AlGaIn2O6 (P-6m2): biaxial strain in the (0001) plane needed for a chosen minimum direct gap

Goal: find the biaxial strain in the (0001) plane at which the minimum direct gap of AlGaIn2O6 (P-6m2) reaches 2.047 eV, within 0.006 eV. Calculations with PBEsol in Quantum ESPRESSO 7.5 answer this. The settings open to us are limited to -0.5, 0, +0.5 and +1 %.

Run one is at 0 % and gives 2.117 eV. The result lies above the target, so a second run at +0.5 % is needed to find the direction. It gives 2.079 eV. The last two runs give a linear estimate of about +0.92 %. Nearest available: +1 %, with 2.043 eV. This is within the tolerance, so the search ends.